**Selection of a crystal from films with (010) faces by its minimum direct gap**

Target: a minimum direct gap of 0.8 eV, within 0.1 eV. Candidates: 12 films with (010) faces. Each is calculated in turn with r2SCAN+D3(BJ)-ATM in the unnamed code. Input data: the mean nearest-neighbour distance of each candidate, from earlier calculations.

| candidate | crystal structure | film | mean nearest-neighbour distance (Å) |
|---|---|---|---|
| SrCaZn4P4(010) | C2/m | 8.0 Å | 2.4796 |
| Ag2S3(010) | Fdd2 | 12.3 Å | 2.2314 |
| BaZnF4(010) | Cmc2_1 | 14.6 Å | 2.0960 |
| NbGaO4(010) | P2/c | 16.7 Å | 1.8942 |
| AlGa4InN6(010) | Cm | 4.9 Å | 1.8721 |
| Na5LiC6(010) | Imm2 | 6.1 Å | 1.8612 |
| HfSiO4(010) | Cmmm | 13.0 Å | 1.8365 |
| RuPSe(010) | P2_1/c | 5.9 Å | 2.3064 |
| Al2SiGeO7(010) | Cm | 11.8 Å | 1.7048 |
| ZnHg2Te2Se(010) | – | 13 Å, Se at the surface | 2.5958 |
| ScIn2Cu3O6(010) | C2/m | 4.9 Å | 1.8727 |
| AlGa3As2P2(010) | Cm | 5.9 Å | 2.3623 |

Guide for the search: earlier results for films with (010) faces. In these, the minimum direct gap is mostly smaller where the mean nearest-neighbour distance is larger.

The first calculation is for SrCaZn4P4(010). The result is 1.7 eV.

Too high. The next pick is ZnHg2Te2Se(010), whose mean nearest-neighbour distance is larger, at 2.5958 Å. It gives 0.7 eV.

This crystal matches the target of 0.8 eV. The search is complete after two runs.